**Screening films that contain indium by electron affinity**

We want a crystal among 11 films that contain indium whose electron affinity is 4.8 eV to within 0.1 eV. Each candidate is calculated separately with PBEsol in VASP.

From earlier calculations, the candidates have the following band gaps:

```
candidate            crystal structure                    film  band gap (eV)
Al4InAs2P3(100)                   Imm2                   6.0 Å           0.20
Sc2Al5In3N10(11-20)                  –  8 Å, Sc at the surface           1.69
InP(110)                             –  10 Å, P at the surface           0.98
AlIn2Sb2As(010)                   Imm2                   6.6 Å           0.18
AlGa2InSb4(11-20)                 P3m1                  11.0 Å           0.84
AlInSbAs(11-20)                   P3m1                   6.5 Å           0.67
Al3GaIn2As3P3(010)                  Cm                  12.1 Å           1.06
In5As4P(100)                     I-4m2                   8.6 Å           0.89
GaIn2AsP2(11-20)                  P3m1                   4.1 Å           1.69
AlGaIn4N6(010)                      Cm                   5.1 Å           0.32
In2PN(100)                      Pmn2_1                   5.7 Å           0.67
```

Earlier results for films that contain indium show that those with a larger band gap mostly have a smaller electron affinity. This guides the choice.

The search starts with In2PN(100), which yields 4.5 eV. Since the value falls short of the target, we pick Al4InAs2P3(100), with a smaller band gap of 0.20 eV. Its result is 5.1 eV. A straight line through the last two results puts the target at a band gap of about 0.44 eV. Of the remaining candidates, AlGaIn4N6(010) comes nearest (0.32 eV) and gives 4.6 eV. The search ends without a match. Based on the results so far and the rule guiding the search, the wanted crystal should have a band gap between 0.20 eV and 0.32 eV, but none of the untried candidates falls in that range. The closest result was that of AlGaIn4N6(010), at 4.6 eV.